Which of 12 crystals of three elements has a transverse speed of sound of 2.240 km/s, within 0.100 km/s? We calculate the transverse speed of sound one candidate at a time with PET-OMat-S in UPET 0.3.1.

From earlier calculations, the candidates have the following values of mean nearest-neighbour distance.

\begin{tabular}{lrr}
\hline
candidate & structure & mean nearest-neighbour distance (Å) \\
\hline
Ni3Au3Sn2 & Pm & 2.645 \\
Hf2VC3 & Immm & 2.217 \\
MgZn3Se4 & P3m1 & 2.495 \\
ZrCr3N4 & Cmmm & 2.101 \\
NiMoGe4 & R-3m & 2.500 \\
Ta2VC3 & P-3m1 & 2.176 \\
Co5Ni2Pt3 & P3m1 & 2.504 \\
TaNbN2 & P-3m1 & 2.237 \\
Ti2AlN3 & C2/m & 2.048 \\
V3Al2N & P4\_132 & 2.197 \\
Ge5Sn2Pb3 & I-4m2 & 2.739 \\
PbTiO3 & cubic perovskite & 2.150 \\
\hline
\end{tabular}

Earlier results for crystals of three elements show that those with a larger mean nearest-neighbour distance mostly have a lower transverse speed of sound, which guides our choice among them. The first candidate is Hf2VC3, with a transverse speed of sound of 3.972 km/s. The result is above the target. Next is NiMoGe4, with a larger mean nearest-neighbour distance of 2.500 Å, giving 2.075 km/s. A linear estimate from the last two points suggests a mean nearest-neighbour distance near 2.475 Å. Of those left, MgZn3Se4, at 2.495 Å, comes closest and yields 2.271 km/s. This crystal fits the search, and no further candidates need to be checked.